The following runs, performed with PET-OMat-S+D3(BJ) in UPET, seek the pressure that brings the lattice parameter c of MgAu2F12 (P-4m2) to 6.381 Å, with a tolerance of 0.010 Å. Calculations are available only at the following settings: 0, 0.5, 1, 1.5 and 2 GPa.

A first calculation at 1 GPa returns 6.423 Å. So far the result is too high. It is known that pressure usually shortens the lattice parameters. The search therefore moves to 1.5 GPa, which yields 6.378 Å.

With this result inside the tolerance, the search is complete after two runs. An interpolation between the calculated points places the exact value of 6.381 Å at roughly 1.467 GPa.